**Searching crystals that contain tin for a target elastic constant C44**

Using PET-OMat-S+D3(BJ) in UPET, we calculate the elastic constant C44 of 11 crystals that contain tin one by one until one reaches 29 GPa, within 1 GPa. Earlier calculations give the formation energy for every candidate, as listed below.

| candidate | structure | formation energy (eV/atom) |
|---|---|---|
| Sn4SeS7 | P3m1 | -0.521 |
| ZnSnS3 | R-3 | -0.578 |
| Ga2CdSnAs4 | I-42m | -0.154 |
| HfSnS4 | P3m1 | -1.124 |
| Hf2AgIrSn2 | R3m | -0.465 |
| GeSn3Se6S2 | P-3m1 | -0.351 |
| CsRbSn2I6 | P4/mmm | -1.192 |
| GeSnSe3S | P3m1 | -0.294 |
| Rb2SnBr6 | Fm-3m | -1.514 |
| SiGeSn2 | R3m | 0.095 |
| ZrVSnS6 | P3m1 | -0.987 |

For crystals that contain tin, previous results suggest a simple guide: where the formation energy is higher, the elastic constant C44 is mostly higher as well. The candidates are picked with this in mind.

First calculated is HfSnS4, and the result is 6 GPa. Because this is too low, we try GeSnSe3S, which has a higher formation energy (-0.294 eV/atom), and obtain 9 GPa. That is too low, so the next candidate has a higher formation energy: SiGeSn2, with 0.095 eV/atom. It gives 29 GPa. The search ends with this crystal, after three runs.